The task is to find the biaxial strain in the (001) plane at which ScTaPb2O6 (Pmm2) has a strain normal to the plane of -1.59 %, to within 0.20 %. The calculations use PBEsol in VASP. We can only run the calculation at the following settings: -2, -1, +1 and +2 %.

We begin with +1 %, which gives -0.82 %. The value so far is too high. Since a crystal that is stretched in a plane usually gets thinner across it, the next run uses +2 %, which gives -1.61 %.

This matches the target of -1.59 % within the tolerance, so the search stops after two runs. By interpolation, the setting for exactly -1.59 % is about +1.97 %.